**A search over the pressure for a target density of Ge2Sn2TeSe3 (P4/mmm)**

The target is a density of 6.26 g/cm³ for Ge2Sn2TeSe3 (P4/mmm), with a tolerance of 0.01 g/cm³. The setting to be varied is the pressure. All runs use WC in GPAW 26.7.0. The choice of setting is limited. A run can be made at 0, 0.5, 1 and 2 GPa only.

The search starts at 0 GPa, which gives 6.15 g/cm³. The current value is too low. We recall that pressure raises the density. This points to 1 GPa as the next setting, and the calculation gives 6.26 g/cm³. This lies within the tolerance of the target, so the search ends.